For Mg5ZnO6 (Cmmm), the biaxial strain in the (001) plane is to be found at which the strain normal to the plane comes to 0.7 %, with a tolerance of 0.1 %. The runs are done with LDA in CP2K. No settings other than -1, -0.5, +0.5 and +1 % are accessible for the runs.

A first run at -0.5 % gives 0.3 %. Because a crystal that is stretched in a plane usually gets thinner across it, a value that is too low indicates on which side the next setting should lie. The setting -1 % was taken and yielded 0.7 %. The result lies close enough to the target, and no further runs are needed. In total, two runs were made.